Among 13 crystals with the zinc-blende structure, we look for one with a melting point of 1689.19 K within 50.00 K. The melting point is calculated for one candidate at a time with r2SCAN in VASP 6.6.1. Melting was simulated with a machine-learned potential, and the result corrected to r2SCAN. Earlier calculations provide the formation energy for every candidate. The following table collects these values.

| candidate | formation energy (eV/atom) |
|---|---|
| GaP | -0.5217 |
| HgTe | -0.1944 |
| AlP | -0.7483 |
| GaAs | -0.4590 |
| GaSb | -0.2325 |
| HgS | -0.1949 |
| BeTe | -0.4662 |
| AlSb | -0.2571 |
| InSb | -0.2447 |
| InAs | -0.3946 |
| CdTe | -0.5636 |
| AlAs | -0.6327 |
| CdS | -0.7957 |

For crystals with the zinc-blende structure, earlier results link the formation energy to the melting point. Those with a higher formation energy mostly have a lower melting point. The search makes use of this trend.

The search starts with InAs, which gives 1287.58 K. Since the value is too low, AlAs is taken next for its lower formation energy of -0.6327 eV/atom. The result is 1950.97 K. The last two results, joined by a straight line, point to a formation energy of about -0.5387 eV/atom. GaP is nearest among those left (-0.5217 eV/atom) and gives 1740.69 K. A linear estimate from the last two results places the target near a formation energy of -0.4945 eV/atom. The closest remaining candidate is BeTe, at -0.4662 eV/atom, which gives 1666.77 K. This value is within the tolerance. The search ends with this crystal, after four runs.